## Looking among films with (100) faces for a set density of states near the Fermi level

Which of 14 films with (100) faces has a density of states near the Fermi level of 0.207 states/eV per atom, to within 0.050 states/eV per atom? The density of states near the Fermi level is calculated with PBEsol in the unnamed plane-wave code, one candidate at a time. The table lists the mean nearest-neighbour distance for each candidate, taken from earlier calculations.

| candidate | crystal structure | film | mean nearest-neighbour distance (Å) |
|---|---|---|---|
| Gd2CuO4(100) | I4/mmm | 5.8 Å | 2.0680 |
| LaYMg4Zn4(100) | – | 9 Å, Y at the surface | 2.7022 |
| Ir2Ru5B14(100) | – | 10 Å, Ir at the surface | 1.8956 |
| LaMg2Zn2(100) | – | 9 Å, La at the surface | 2.7165 |
| YPd2Ge2(100) | I4/mmm | 8.4 Å | 2.5601 |
| Ta6Nb(100) | – | 10 Å, Ta at the surface | 2.7494 |
| ZrTa5Nb(100) | – | 10 Å, Zr at the surface | 2.7809 |
| Li2InSbSe4(100) | I-4m2 | 11.1 Å | 2.6553 |
| ThOsSi3(100) | I4mm | 6.3 Å | 2.4948 |
| LaMg4ScZn4(100) | – | 9 Å, Sc at the surface | 2.6830 |
| HfTa5Nb(100) | – | 10 Å, Hf at the surface | 2.7834 |
| ThPt2B2C(100) | I4/mmm | 5.7 Å | 1.9060 |
| Co2Ru5B14(100) | – | 10 Å, Co at the surface | 1.8749 |
| Ni2PtRu3(100) | Pmma | 7.4 Å | 2.4762 |

For films with (100) faces, earlier results link a larger mean nearest-neighbour distance with a higher density of states near the Fermi level in most cases. That trend steers the choice of candidate.

1. The search starts with Ta6Nb(100), whose density of states near the Fermi level comes out at 1.274 states/eV per atom.
2. Too high. The next candidate should have a smaller mean nearest-neighbour distance, so Gd2CuO4(100) (2.0680 Å) is tried. It gives 0.206 states/eV per atom.

Target met: Gd2CuO4(100) gives 0.206 states/eV per atom. The search took two runs.